This search varies the share of N replaced by P for BN (wurtzite). The target is a volume per atom of 6.036 Å³, give or take 0.300 Å³. The calculations use PBEsol in the unnamed code. Runs are possible only at 0, 16.7, 50, 83.3 and 100 %.

The first run, at 100 %, gives 11.543 Å³.

The first run at an extreme setting gave a value that was too high. This leaves settings on one side only. We therefore try 83.3 %. The result is 10.481 Å³.

A straight line through the two latest points suggests 13 %. Running at 16.7 %, as close as the settings allow, gives 6.776 Å³.

The last two runs, joined by a straight line, hit the target near 3 %. The closest available setting is 0 %, which gives 5.876 Å³.

This falls within the tolerance of the target value, 6.036 Å³. The search ends after four runs.